## Finding the pressure that gives Sr2TiSnO6 (I4/m) the wanted band gap

In this exercise, the pressure is varied until the band gap of Sr2TiSnO6 (I4/m) lies within 0.02 eV of 3.00 eV. The band gap is calculated with PBE in FLEUR MaX-R8.1. The settings that can be run are 0, 2, 4, 6 and 8 GPa, and nothing in between.

At 6 GPa, the first run gives 3.09 eV. The value is too high. One run alone does not tell the direction, so we try 8 GPa next and get 3.16 eV. Next, a linear estimate from the last two runs gives about 3.4 GPa, so the run is made at 4 GPa. It gives 3.01 eV. The target of 3.00 eV is now met within the tolerance, and the search is complete.